Calculations with PBEsol+D3(BJ) in GPAW determine the minimum direct gap of 10 crystals of space group R-3m, one at a time, until one comes to 4.67 eV, within 0.10 eV.

Earlier calculations give the formation energy for every candidate, as listed below.

| candidate | formation energy (eV/atom) |
|---|---|
| CdPbS2 | -0.641 |
| CsICl2 | -1.454 |
| NaICl2 | -1.098 |
| LiHF2 | -2.375 |
| NaInS2 | -1.057 |
| MgPbS2 | -1.088 |
| NaInSe2 | -0.821 |
| LiICl2 | -0.962 |
| Na2BrCl | -1.892 |
| NaInCl4 | -1.346 |

Earlier results for crystals of space group R-3m show that those with a higher formation energy mostly have a smaller minimum direct gap. This trend guided the choice of candidates.

A first calculation for MgPbS2 yields 1.28 eV. The result falls short of the target. Na2BrCl, whose formation energy is lower at -1.892 eV/atom, follows and gives 4.35 eV. With the value too low, the next candidate is LiHF2, with a lower formation energy (-2.375 eV/atom). It yields 8.33 eV. Closest result: Na2BrCl, with 4.35 eV. According to the results and the search rule, the wanted formation energy lies between -2.375 eV/atom and -1.892 eV/atom. None of the untried candidates has a value there.